For YAl5N6 (P-3m1), we ask which pressure gives a band gap of 0.588 eV, with a tolerance of 0.009 eV, and answer it with r2SCAN runs in GPAW 26.7.0. Runs can be performed at 0, 4, 8 and 12 GPa, but not at any intermediate setting.

Our first run is at 12 GPa and gives 0.471 eV.

Starting from an extreme setting, the first result came out too low. This leaves the settings on one side only, and the next run, with 8 GPa, yields 0.527 eV.

Drawing a straight line through the latest two points puts the target near 3.6 GPa. At 4 GPa, the closest setting, the result is 0.585 eV.

That result meets the target of 0.588 eV within the tolerance, and we stop after three runs.